The band gap of Mg2ZnHgSe4 (Cm) as a function of thickness of a film with (010) faces

We determine the thickness of a film with (010) faces at which the band gap of Mg2ZnHgSe4 (Cm) reaches 1.96 eV, within 0.03 eV, using PBEsol calculations in Quantum ESPRESSO. Calculations are available only at 4.2, 6.3, 8.4 and 10.5 Å.

The first run, at 10.5 Å, gives 1.64 eV. Starting from an extreme setting, the first run fell short of the target. With one side of the range excluded, 6.3 Å was chosen next and gave 1.96 eV. With this, the search for 1.96 eV is complete after two runs.